# Selecting one of the crystals that contain vanadium by its density

Which of 12 crystals that contain vanadium has a density of 3.7 g/cm³, within 0.2 g/cm³? The density is calculated for one candidate at a time with r2SCAN in VASP.

The mean atomic mass of each candidate is already known and is listed below:

| candidate | mean atomic mass (u) |
|---|---|
| ZrHf2V2O10 (R3m) | 47.34 |
| MgVN2 (P6_3/mmc) | 25.82 |
| LiVMnF6 (P4_2nm) | 25.20 |
| HfTi2VO8 (P-4m2) | 37.76 |
| HfTa2VO8 (C222) | 59.94 |
| VPdPt (Fmm2) | 117.48 |
| VZn3 (Cu3Au type) | 61.77 |
| La2TiVO6 (Fm-3m) | 47.26 |
| YVS4 (I4_1/amd) | 44.68 |
| TaVMoO8 (Cm) | 41.44 |
| VSi3C4 (P3m1) | 22.91 |
| NbV2CN2 (Pm) | 39.14 |

In earlier results for crystals that contain vanadium, mean atomic mass and density have mostly risen together, a higher mean atomic mass going with a higher density. This helps decide which candidate to try.

For the first candidate, ZrHf2V2O10, the result is 7.9 g/cm³.

To bring the value down, a crystal with a lower mean atomic mass is chosen: VSi3C4, at 22.91 u. It gives 3.6 g/cm³.

With this result the target is met, and the search among the crystals is complete.